## Picking out one of the films with (110) faces by its electron affinity

The task is to pick, from 11 films with (110) faces, one with an electron affinity of 2.5 eV, allowing 0.1 eV either way. The electron affinity of each candidate is calculated with PBEsol in VASP, one at a time. Before starting, it helps to look at the band gap of the candidates, which earlier calculations have already provided.

| candidate | crystal structure | film | band gap (eV) |
|---|---|---|---|
| MgS(110) | rock salt | 20.1 Å | 1.756 |
| InTe(110) | C2/m | 8.3 Å | 0.393 |
| In2SbP(110) | – | 9 Å, P at the surface | 0.511 |
| AlAgSe2(110) | I-42d | 10.4 Å | 1.664 |
| GaCuS2(110) | I-42d | 7.5 Å | 1.479 |
| GeSe2(110) | I-42d | 6.1 Å | 1.427 |
| CdTe(110) | zinc blende | 9.1 Å | 1.428 |
| Cs2PtBr4F2(110) | – | 8 Å, F at the surface | 1.645 |
| MgZnO2(110) | P4/mmm | 8.5 Å | 1.242 |
| CaSO4(110) | F-43m | 12.0 Å | 4.896 |
| MgO(110) | rock salt | 17.9 Å | 2.180 |

To choose among the candidates, we relied on a trend seen in earlier results for films with (110) faces: a larger band gap mostly goes with a smaller electron affinity.

Our first choice is GaCuS2(110), with a calculated electron affinity of 3.9 eV. We need to bring the value down, so the next crystal should have a larger band gap. We pick MgO(110) (2.180 eV) and get 2.5 eV. This crystal fulfils the target of 2.5 eV. It is the one we were looking for, found after two runs.